# Tuning the mean nearest-neighbour distance of Rb2NiO2 (I4/mmm) through the share of Rb replaced by K

The question was at which share of Rb replaced by K the mean nearest-neighbour distance of Rb2NiO2 (I4/mmm) reached 2.128 Å, within 0.003 Å. We answered it with SevenNet-0+D3(BJ) calculations in SevenNet. Runs were possible only at 0, 25, 50, 75 and 100 %.

We started at 25 %. The result was 2.158 Å. The value lay above the target. One run could not tell us which way to move. At 50 %, we got 2.142 Å.

From the last two runs, a straight line gave about 72 %. We took 75 %, the closest available. It gave 2.130 Å. The target was 2.128 Å, and this result fell within the tolerance. The search ended.